Among 9 films with (111) faces, I look for one whose ionisation energy is 10.03 eV within 0.20 eV. Each candidate gets its own HSE06@PBE calculation in GPAW 26.7.0. The geometries come from a prior relaxation carried out with PBE. I list below the known band gap of the candidates, as obtained in earlier calculations.

```
candidate	crystal structure	film	band gap (eV)
Si4Cl(111)	–	13 Å, H-capped, Cl at the surface	1.53
Ca2BrF3(111)	–	13 Å, Br at the surface	5.41
Ca2ClF3(111)	–	13 Å, Cl at the surface	6.82
Cs2SnI6(111)	Fm-3m	13.9 Å	1.20
CaF2(111)	fluorite	9.6 Å	8.64
CdF2(111)	fluorite	9.5 Å	5.12
SrH2(111)	fluorite	10.2 Å	2.60
CsRbS(111)	–	9 Å, Cs at the surface	2.35
Cd3H2F4(111)	–	10 Å, H at the surface	3.28
```

I choose the next candidate using a trend seen earlier for films with (111) faces: where the band gap is larger, the ionisation energy is mostly higher as well.

The search begins with Ca2ClF3(111). Its ionisation energy is 9.60 eV. Too low, so I move to a larger band gap and pick CaF2(111) (8.64 eV). The result is 9.84 eV. With this crystal the search is complete after two runs.